Adjusting the biaxial strain in the (001) plane to set the volume per atom of ScNbPb2O6 (Amm2)

Using r2SCAN in VASP, we look for the biaxial strain in the (001) plane that gives ScNbPb2O6 (Amm2) a volume per atom of 13.799 Å³, within 0.020 Å³. Only a discrete set of settings can be examined here, namely -1.5, -1, -0.5 and 0 %.

A first calculation at −1 % yields 13.832 Å³.

It helps here to recall that stretching a crystal usually gives it more volume. The value obtained so far is too high, so the next run uses −1.5 %, on the side this indicates, and yields 13.749 Å³. Between the results for −1.5 % and −1 %, which are neighbours among the available settings, lies the target of 13.799 Å³. Neither result falls within the tolerance, so no setting satisfies the search. The nearer is −1 %, giving 13.832 Å³, and a straight line between the two results would reach the target at about −1.20 %.